For Ga6AsN5 (P31m), we want the biaxial strain in the (0001) plane that gives a band gap of 0.93 eV within 0.01 eV. Calculations with PBEsol in VASP settle this. Keep in mind that runs can be done only at -1.2, 0, +1.2 and +2.4 %.

Starting at 0 %, we get 0.99 eV.

Too high so far, and with one point the direction is unknown. The run at +1.2 % gives 0.93 eV. This result is close enough to 0.93 eV, so we stop here.